Films that contain lead: locating a crystal with a prescribed ionisation energy

Among 15 films that contain lead, the aim was to find one with an ionisation energy of 4.457 eV within 0.100 eV. The ionisation energy was calculated for one candidate at a time with PBE in GPAW 26.7.0 with local orbitals.

Previously calculated values of the band gap for the candidates are summarised below.

```
candidate	crystal structure	film	band gap (eV)
GePb(110)	zinc blende	4.5 Å	0.381
Pb2SeS(11-20)	R-3m	8.6 Å	1.257
CaPbB4C4(100)	I422	10.8 Å	0.591
SrPbCl4(11-20)	R-3m	10.0 Å	4.065
Pb2ClOF(110)	Cmme	10.6 Å	2.709
MgPbTeSe(11-20)	R3m	8.5 Å	1.554
PbSe(110)	rock salt	8.8 Å	1.139
SnPbTeS(010)	Cm	6.6 Å	0.513
GePbO4(010)	Cmmm	6.9 Å	0.370
SnPb3Te3Se(110)	P4/mmm	9.7 Å	0.305
SnPb2SeS2(11-20)	P3m1	8.5 Å	1.095
WPbO4(001)	I4_1/a	12.2 Å	3.125
MgSnPb4S6(110)	P2/m	10.8 Å	0.684
Mg2Pb(110)	antifluorite	4.9 Å	0.227
BaPbCl4(110)	–	10 Å, Pb at the surface	3.495
```

The choice was guided by earlier results for films that contain lead, in which a larger band gap mostly went with a higher ionisation energy.

The search began with Mg2Pb(110), which gave 3.603 eV. The next candidate, SnPb2SeS2(11-20), was chosen for its larger band gap of 1.095 eV, because the previous value was too low. It gave 4.266 eV. The straight line through the previous two results reached the target at a band gap of about 1.345 eV. Among those left, Pb2SeS(11-20) was nearest, at 1.257 eV, and its result was 4.511 eV. This crystal was therefore the one sought, and the search ended.